The task is to find the strain along [110] under uniaxial stress that brings the volume per atom of LaAlO3 (cubic perovskite) to 10.82 Å³. A deviation of up to 0.02 Å³ is accepted. We use PET-OMAD-S in UPET. The available settings are -3, -1.5, 0, +1.5 and +3 %. No others can be used.

The first run, at 0 %, gives 10.92 Å³. The value so far is too high. It is known that stretching a crystal usually gives it more volume. The next run therefore used -3 % and gave 10.73 Å³. By a linear estimate from the last two runs, the target lies near -1.6 %. The closest setting is -1.5 %. Its result is 10.82 Å³. The value falls within the tolerance. The search took three runs in all.